### The thickness of a film with (110) faces at which LiAlH4 (P-43m) reaches the electron affinity I was after

Using LDA in ABINIT, I looked for the thickness of a film with (110) faces at which the electron affinity of LiAlH4 (P-43m) equals 3.3 eV to within 0.1 eV. The structures themselves come from an earlier relaxation with PBEsol. Only the following settings could be computed: 5.7, 8.5, 11.3 and 14.2 Å.

My first run, at 14.2 Å, gives 3.7 eV.

At the edge of the available range, the first setting gives a value above the target. The search is thus restricted to one side. Setting 8.5 Å is tried next and yields 3.3 eV. This falls within the tolerance, and I stopped there.